Screening crystals of space group Pmm2 that contain tin by volume per atom

A volume per atom of 12.98 Å³, within 0.30 Å³, is wanted from one of 10 crystals of space group Pmm2 that contain tin. Calculations with PBEsol in VASP 6.6.1 test the candidates one after another. The mean atomic mass of every candidate is known in advance. It is listed below.

| candidate | mean atomic mass (u) |
|---|---|
| SrHfTiSnO6 | 52.87 |
| Cu3Ag3GeSn | 88.20 |
| Cu2AuPdSn4 | 113.17 |
| TaSiSnC | 84.94 |
| BaZrSnPbO6 | 65.05 |
| Zr3Ta3Sn2 | 131.74 |
| ZrAg5Sn2 | 108.50 |
| SiGeSnPb2C3 | 83.73 |
| GaCu6Sn | 71.21 |
| Cu5AgSn2 | 82.88 |

Among crystals of space group Pmm2 that contain tin, those with a higher mean atomic mass mostly have a larger volume per atom, according to earlier results. The search follows this. First comes Cu2AuPdSn4, with a result of 19.77 Å³. We need to come down, so we choose SrHfTiSnO6, whose mean atomic mass is lower, at 52.87 u. This gives 13.12 Å³. This crystal fits. No further candidate is needed.